# Target minimum direct gap in crystals that contain potassium: a candidate search

Among 12 crystals that contain potassium, one with a minimum direct gap of 3.513 eV (within 0.300 eV) is sought. Candidates are calculated one after the other with GLLB-SC in GPAW 26.7.0. The crystal structures had been relaxed beforehand with PBE, a different method from the one used here.

The mean atomic mass is already known for every candidate and is listed below.

```
candidate	mean atomic mass (u)
K2AlAgCl6 (Fm-3m)	42.6
KNaF2 (R-3m)	25.0
K2PdCl6 (Fm-3m)	44.1
KAgIBr (R3m)	88.4
KNa2S3 (Amm2)	30.2
KBe2BO3F2 (R32)	17.1
K4BeP2 (R-3m)	32.5
KNaTe2H2 (Pm)	53.2
KClO4 (F-43m)	23.1
KAlO2 (Fd-3m)	24.5
KBiS2 (R-3m)	78.0
KTaO3 (R-3)	53.6
```

For crystals that contain potassium, earlier results show that a higher mean atomic mass mostly goes with a smaller minimum direct gap. This was used to guide the choice.

1. For K2PdCl6, taken as the first candidate, 2.307 eV is obtained.
2. Too low a value is obtained, so the search moves to a lower mean atomic mass. K4BeP2, at 32.5 u, gives 3.532 eV.

This crystal is thus the one that was sought, found after two runs.